We searched for the isotropic strain at which the volume per atom of Hf (hcp) equals 22.32 Å³ to within 0.10 Å³. All runs used PBEsol as implemented in the unnamed code. The calculations are limited to -1.98, 0, +0.74, +1.18, +3.46, +4.62, +5.08 and +5.25 %.

We started at 0 % and obtained 21.61 Å³.

So far the result is too low. It is known that a stretched lattice has more volume per atom. The search therefore moves to +3.46 %. There the value is 23.93 Å³.

The last two runs define a straight line that meets the target at roughly +1.06 %. The nearest setting we could use was +1.18 %, and it gave 22.38 Å³.

This meets the tolerance. In total, the search required three runs.